Solution: choosing the share of Sn replaced by Ge that gives Si5Sn3 (Pm) its wanted density

The task is to find the share of Sn replaced by Ge at which Si5Sn3 (Pm) has a density of 3.43 g/cm³, within 0.03 g/cm³. The runs use PBE in VASP. Runs can be done only at 0, 33.3, 66.7 and 100 %.

At 0 %, the first run gives 4.01 g/cm³.
Result of the first run: too high, at an extreme setting. That leaves the settings on one side only. Next: 66.7 %, which gives 3.67 g/cm³.
The value moved toward the target without reaching it. Going further, to 100 %, gives 3.45 g/cm³.
The search therefore ends here, after three runs, with a result close enough to 3.43 g/cm³.

Each run mentioned above appears in the following table, in the order it was made.

\begin{tabular}{lr}
\hline
share replaced (\%) & density (g/cm³) \\
\hline
0 & 4.01 \\
66.7 & 3.67 \\
100 & 3.45 \\
\hline
\end{tabular}